This search looks for the biaxial strain in the (001) plane that brings the mean nearest-neighbour distance of ZrHfNb2N4 (Pmm2) to 2.221 Å within 0.002 Å. All runs use PET-OMat-S in UPET 0.3.1. We can run the calculations at -2, -1, 0, +1 and +2 %, and at no other settings.

At 0 %, the first result is 2.246 Å. So far the result is too high. It is known that stretching a crystal usually moves its atoms apart. Following this, the search moves to -2 % and obtains 2.220 Å. The search is complete after two runs, since the value meets the tolerance. Exactly 2.221 Å would correspond to about -1.92 %, interpolated between the runs.